We look for the biaxial strain in the (001) plane at which GeC (zinc blende) has a strain normal to the plane of 0.740 %. A difference of 0.100 % is allowed. The runs use r2SCAN in GPAW. We can only run the calculation at -2, -1, +1 and +2 %. No other settings are available.

At +2 %, the first run gives -1.378 %.

From physics we know that a crystal that is stretched in a plane usually gets thinner across it. The current value is too low, so we move to -1 %. The result is 0.677 %. That is within the tolerance, so the search stops here.